Crystals that contain nitrogen screened for a target band gap

The task is to find a crystal among 16 crystals that contain nitrogen whose band gap is 2.040 eV. A deviation of 0.100 eV is allowed. We calculate one candidate after another with PBE in CP2K 2026.2. The structures used here come from an earlier relaxation with PBEsol. Each candidate comes with a known mean atomic mass. Here are the values.

| candidate | structure | mean atomic mass (u) |
|---|---|---|
| ZrHfTi2N4 | Pmm2 | 52.68 |
| Al7GaN8 | P3m1 | 23.17 |
| TaNbN2 | P-6 | 75.47 |
| Sc4InN5 | R-3m | 36.47 |
| TiMo3N4 | P-6m2 | 48.97 |
| Y4InN5 | R-3m | 54.05 |
| YAl3Ga2N6 | P3m1 | 32.78 |
| SrC2N2O2 | C2/c | 24.52 |
| Sc6Al3GaB2N12 | P31m | 25.42 |
| Ta5N6 | P6_3/mcm | 89.89 |
| Hf3N4 | I-43d | 84.50 |
| TaInN2 | P3m1 | 80.95 |
| TaNO | P2_1/c | 70.32 |
| TaW3CN3 | P3m1 | 98.31 |
| AlGaIn6N8 | P3m1 | 56.11 |
| Ag6AsN | P-6m2 | 92.02 |

Earlier results for crystals that contain nitrogen show a trend. Those with a higher mean atomic mass mostly have a smaller band gap. We use this to choose the next candidate. First comes TaW3CN3. The calculated band gap is 0.000 eV. This is too low. So we pick a crystal with a lower mean atomic mass: TaNO, with 70.32 u. It gives 1.972 eV. This crystal meets the tolerance. The search ends after two runs.